## Adjusting the band gap of Li2TaNbO6 (R3) by varying the biaxial strain in the (0001) plane

The task is to find the biaxial strain in the (0001) plane at which Li2TaNbO6 (R3) has a band gap of 4.46 eV, allowing a deviation of 0.01 eV. To do so, we perform calculations with mBJ in VASP. It should be mentioned that the crystal structures were taken from an earlier relaxation with PBEsol. The calculations can be carried out only at the following settings: -0.8, 0, +0.8 and +1.6 %.

A first calculation is made at 0 %. The result is 4.43 eV. The result falls short of the target. With only one point, the right direction is unknown, so a second calculation follows at +1.6 %. It gives 4.38 eV.

A straight line through the last two results reaches the target at about -0.96 %. The nearest available setting is -0.8 %, which gives 4.46 eV. Since this value is close enough to the target of 4.46 eV, the search is complete. It took three runs.